Choosing the pressure that gives NaNO2 (Imm2) a wanted minimum direct gap

We look for the pressure at which NaNO2 (Imm2) has a minimum direct gap of 2.067 eV. A deviation of up to 0.020 eV is accepted. The calculations use PBEsol+D3 in SIESTA. We can run calculations at the following settings only: 0, 2.5, 5 and 10 GPa.

A first calculation at 0 GPa yields 2.481 eV. With the starting setting at the edge of what is available and its result above the target, the search can only proceed in one direction. It moves to 5 GPa, where the calculation returns 2.263 eV. A straight line through the two latest runs suggests about 9.5 GPa. The run is made at 10 GPa, the closest available setting. It gives 2.081 eV. This value is close enough to 2.067 eV. The search ends after three runs.